Using r2SCAN in GPAW, we determine at which thickness of a film with (10-10) faces the minimum direct gap of CdTe (wurtzite) comes to 2.135 eV, within 0.030 eV. The data set covers the settings 4, 7.9, 11.9 and 15.8 Å and no others.

A first calculation at 15.8 Å yields 1.546 eV. Run one used an extreme setting and fell short of the target. With only one direction left to try, 11.9 Å came next and gave 1.651 eV.

The last step went the right way but not far enough, so the next run goes further, to 7.9 Å. It gives 1.789 eV. The direction was right but the step too short. A run further on, at 4 Å, gives 2.136 eV. That result is close enough to the target of 2.135 eV, and no further runs are needed.